# Searching crystals of space group Cm for a set mean nearest-neighbour distance

Among 12 crystals of space group Cm, the aim was a mean nearest-neighbour distance of 2.71 Å to within 0.03 Å. Each candidate was calculated in turn with PET-OMAD-S in UPET 0.3.1. The known mean atomic mass of all candidates is given below.

```
candidate      mean atomic mass (u)
AlB5N6                         13.8
MgZnCd2Te4                    103.1
AlInO3                         38.0
Si8SnC3                        31.6
MgZnAu2Pt8                    170.4
Ge3Sn                          84.1
Al2Ga3P5                       41.8
Al2Ga3As4P                     59.4
AlGa2In2SbAs4                  81.8
Zr2SiGe3N8                     38.6
Zn2Cd3Se3S2                    76.9
Ta4Nb2AsPC4                    88.6
```

We relied on a trend seen earlier for crystals of space group Cm, where those with a higher mean atomic mass mostly also had a larger mean nearest-neighbour distance.

The search began with Zr2SiGe3N8, at 1.94 Å. To bring the value up, we picked MgZnCd2Te4, with a higher mean atomic mass of 103.1 u, and obtained 2.72 Å. This crystal was the one sought, which ended the search.